Crystals that contain titanium: search by band gap

Among 11 crystals that contain titanium, we look for a band gap of 2.44 eV, within 0.10 eV. One candidate at a time, LAK calculations in VASP give the band gap.

The following table gives the mean nearest-neighbour distance of the candidates, taken from earlier calculations.

```
candidate         structure  mean nearest-neighbour distance (Å)
TiNbGe2                Cmmm                                2.641
Ti7Ir                  Pm-3                                2.625
SrCaTi2O6             Fm-3m                                2.118
MgTi2O5                Cmcm                                1.906
Ti3Ir                 Pm-3n                                2.598
CdTiO3                  R-3                                1.982
Ti3AlNi4              Im-3m                                2.602
Ba2ZrTiO6             Fm-3m                                2.204
CaTiO3     cubic perovskite                                2.103
Zr2HfTiO8              C2/m                                2.032
TiAlAu         half-Heusler                                2.650
```

The choice of candidates follows earlier results for crystals that contain titanium, in which those with a larger mean nearest-neighbour distance mostly show a smaller band gap.

1. First comes Ti3AlNi4, with a result of 0.00 eV.
2. Too low, so we pick CaTiO3, with a smaller mean nearest-neighbour distance of 2.103 Å, and get 2.50 eV.

This crystal meets the target of 2.44 eV, so the search ends after two runs.